Calculations with LDA in CP2K are used to find the strain along [001] under uniaxial stress that brings the uniaxial stress of CrSBr (Pmmn) to 0.28 GPa, within 0.03 GPa. Calculations can be done at -1.6, -0.8, +0.8 and +1.6 % and at no other setting.

A first calculation at +0.8 % yields 0.18 GPa. It is known that more stretching needs more tensile stress. With the current value too low, the search continues at +1.6 %, which yields 0.34 GPa. The search ends without a setting within the tolerance. Between +0.8 % and +1.6 %, which are adjacent, the result crosses 0.28 GPa, and +1.6 % comes closest with 0.34 GPa. Interpolating linearly between them gives roughly +1.30 %.